Task: among 13 films with (001) faces, find one with an electron affinity of 0.65 eV, within 0.10 eV. Each candidate is calculated in turn with PBE0@PBE in GPAW. Before these calculations, the structures were relaxed with PBEsol. Earlier calculations give the band gap of each candidate. The table lists them.

| candidate | crystal structure | film | band gap (eV) |
|---|---|---|---|
| Li4HN(001) | – | 10 Å, Li at the surface | 2.563 |
| KCl(001) | rock salt | 15.6 Å | 7.051 |
| ZrGeO4(001) | I4_1/a | 10.5 Å | 6.662 |
| MgGeO3(001) | C2/c | 5.1 Å | 5.351 |
| SrMgO2(001) | Pnma | 16.3 Å | 5.155 |
| Na3SbSe4(001) | I-43m | 18.5 Å | 2.683 |
| SiGe(001) | C2/m | 13.4 Å, H-capped | 2.256 |
| TaNO(001) | P2_1/c | 10.2 Å | 3.764 |
| GeO2(001) | P4_12_12 | 7.2 Å | 4.829 |
| LaNbO4(001) | I4_1/a | 11.5 Å | 6.666 |
| Ir2SbAsS2(001) | P2_1 | 5.9 Å | 1.631 |
| Zn3AsP5(001) | – | 14 Å, As at the surface | 2.750 |
| MgWO4(001) | P2/c | 4.9 Å | 7.027 |

We choose by band gap. For films with (001) faces, a larger band gap has mostly gone with a smaller electron affinity.

1. Ir2SbAsS2(001) is calculated first. Its electron affinity is 4.12 eV.
2. Too high. Next is MgWO4(001), whose band gap is larger (7.027 eV). The result is 2.32 eV.
3. Above the target. The next candidate, KCl(001), has a larger band gap of 7.051 eV. It gives 0.61 eV.

So this is the crystal we wanted. It meets 0.65 eV.